Among 11 crystals that contain ruthenium, the goal is an elastic constant C12 of 202.6 GPa, within 4.0 GPa. Candidates are calculated individually with PBEsol using the unnamed plane-wave code. For each candidate we already have the formation energy from earlier calculations:

| candidate | structure | formation energy (eV/atom) |
|---|---|---|
| Nb2RuC | P6_3/mmc | -0.372 |
| TiAlNiRu | P4mm | -0.668 |
| TiNbAl2Ru4 | R-3m | -0.696 |
| FeRu2Sn | Heusler | 0.015 |
| RuSbO3 | R3c | -0.946 |
| Pt3Ru2 | R-3m | -0.010 |
| Hf2RuC | P6_3/mmc | -0.565 |
| NiRhRu2 | P3m1 | 0.047 |
| NiRu5 | P-6m2 | 0.049 |
| La2TiRuO6 | P4/mmm | -2.728 |
| NiRu2 | P-62m | 0.110 |

Earlier results show that, for crystals that contain ruthenium, those with a higher formation energy mostly have a higher elastic constant C12. The choice of candidates follows this.

The first candidate is TiNbAl2Ru4, with an elastic constant C12 of 164.7 GPa.

Too low, so the next choice is NiRu5, whose formation energy is higher at 0.049 eV/atom. The result is 203.9 GPa.

So this is the one, and the search ends after two runs.